At what biaxial strain in the (10-10) plane does LuOs3B2 (P6/mmm) have a density of 16.125 g/cm³, within 0.020 g/cm³? PET-MAD-S 1.6 runs in UPET are used to find out. Runs are possible only at -1.6, -0.8, 0, +0.8 and +1.6 %.

Starting at 0 % yields 16.243 g/cm³. Because stretching a crystal usually lowers its density, a value that is too high calls for a move toward +1.6 %. There the result is 15.981 g/cm³.

A straight line through the last two runs reaches the target near +0.72 %. The nearest available setting is +0.8 %, which gives 16.116 g/cm³. This lies within the tolerance. Done in three runs.

Below, each run from the text above appears in sequence.

| strain (%) | density (g/cm³) |
|---|---|
| 0 | 16.243 |
| 1.6 | 15.981 |
| 0.8 | 16.116 |